This memo describes a search for the biaxial strain in the (0001) plane at which Ta2WN3 (P3) has a mean nearest-neighbour distance of 2.042 Å, within 0.002 Å. Each run is a calculation with PBEsol in VASP. Only the settings -4.5, -3, -1.5 and 0 % can be used for the calculations.

At 0 %, the first calculation gives 2.057 Å. With the result too high, the choice of the next setting follows from the fact that stretching a crystal usually moves its atoms apart. Running −3 % gives 2.027 Å. From the last two runs, a linear estimate places the target near −1.5 %. The run at −1.5 %, the nearest available setting, gives 2.041 Å. With this result inside the tolerance, the search for 2.042 Å is complete after three runs.